I looked among 14 crystals that contain magnesium for a formation energy of -2.1934 eV/atom, within 0.1000 eV/atom. The formation energy was calculated for one candidate after another, with vdW-DF in SIESTA 5.4.2. Values of the volume per atom from earlier calculations are available for all candidates. They are listed here.

```
candidate            volume per atom (Å³)
MgZn2 (cubic Laves)                 16.92
YMg3 (Fm-3m)                        24.92
Mg8Si3Ge (Pm-3m)                    22.34
Mg2ZnCdO4 (R3m)                     11.17
Mg6ZnCdO8 (C2/m)                    10.63
MgZrSeC (P3m1)                      23.37
MgSe (rock salt)                    22.08
MgO (rock salt)                      9.98
LiMgH2 (P4/mmm)                     12.41
MgSi2GeN4 (I-4)                     12.06
MgCdSeS (P3m1)                      27.49
Li2Mg (cubic Laves)                 20.10
LiMg (CsCl type)                    20.60
SrMg3 (Fm-3m)                       29.00
```

I relied on a trend seen in earlier results for crystals that contain magnesium: where the volume per atom is larger, the formation energy is mostly higher as well.

My first calculation was for SrMg3. The result is -0.0619 eV/atom.

That is too high, so I turned next to a crystal with a smaller volume per atom: LiMgH2, whose volume per atom is 12.41 Å³. It gives -0.0862 eV/atom.

Since the result is too high, the next candidate has a smaller volume per atom. I chose Mg6ZnCdO8 (10.63 Å³), which gives -2.5539 eV/atom.

A straight line through the last two results puts the target at a volume per atom of about 10.89 Å³. Of the remaining candidates, Mg2ZnCdO4 comes closest (11.17 Å³), and it gives -2.1622 eV/atom.

I therefore take this crystal as the answer to the search, after four runs in total.